At which pressure does the lattice parameter a of Zr2CrMo5N8 (P2/m) reach 5.0569 Å, within 0.0030 Å? This is determined by calculations with MACE-MPA-0 in MACE 0.3.16. No settings other than 0, 3, 6 and 9 GPa were considered in the calculations.

At 0 GPa, the first run yields 5.0760 Å. The next run used 6 GPa, which gave 5.0384 Å. This setting was chosen on the side indicated by physics, since pressure usually shortens the lattice parameters and the preceding value was too high. A linear estimate through the last two results gives about 3.0 GPa. The closest available setting, 3 GPa, is used next and yields 5.0564 Å. The target 5.0569 Å is thereby reached within the tolerance, and no further runs were made.